I went looking among 12 crystals of four elements for one with a band gap of 0.989 eV (tolerance 0.200 eV), running the unnamed code with DD-r2SCANH+SOC on one candidate after another. The structures themselves come from an earlier relaxation with r2SCAN. Here are the candidates with their mean atomic mass, which I had beforehand:

```
candidate	structure	mean atomic mass (u)
ZnGa2SiN4	I-42m	36.12
ZnGa2GeN4	I-42m	41.69
Sr2NbAlO6	Fm-3m	39.11
Sr2ScNbO6	Fm-3m	40.91
HfZnGa2N4	I-42m	54.92
ZnGa2SnN4	I-42m	47.45
Ca2LaTaO6	C2/m	49.60
Mg3ZnGe2O8	R-3m	29.40
Zn2AlAgSe4	I-42m	72.69
AlAgHg2Se4	I-42m	106.49
Mg3ZnSi2O8	R-3m	23.03
Sr2LaNbO6	Fm-3m	50.30
```

For crystals of four elements, previous results suggest that a higher mean atomic mass tends to mean a smaller band gap, and I picked candidates accordingly.

First up was Mg3ZnSi2O8, at 7.756 eV. The result exceeded the target, and a candidate with a higher mean atomic mass was chosen, AlAgHg2Se4 at 106.49 u. This gave 0.946 eV. So this is the crystal I was looking for, and I stopped after two runs.